## Finding the biaxial strain in its plane at which WMoTe2S2 (single layer) reaches a set work function

At which biaxial strain in its plane does the work function of WMoTe2S2 (single layer) reach 4.76 eV, within 0.01 eV? optB88-vdW calculations in CP2K answer this. No setting other than 0, +1.2, +2.4 and +4.8 % can be run.

Starting at 0 %, the value is 4.72 eV.

Starting from an end of the range gave a value that was too low. All remaining settings lie on one side, and +2.4 % is next. The result is 4.82 eV.

A straight line through the two latest results meets the target near +1.0 %, so the next run uses +1.2 % and gives 4.77 eV.

That result meets the target of 4.76 eV within the tolerance. The search stops after three runs.